The task is to find the strain along [010] under uniaxial stress at which SiGe6Pb (Amm2) has a volume per atom of 25.398 Å³. A deviation of 0.020 Å³ is allowed. Each run uses PBE in VASP. The calculations can be done only at -1.6, -0.8, 0, +0.8 and +1.6 %.

A first run at -0.8 % gives 25.464 Å³. So far the result is too high. Since stretching a crystal usually gives it more volume, we move to -1.6 %. The result is 25.345 Å³. No setting meets the tolerance. The neighbouring settings -1.6 % and -0.8 % bracket the target of 25.398 Å³. The closest result comes from -1.6 % and is 25.345 Å³. A straight line between the two results gives about -1.24 % for the target.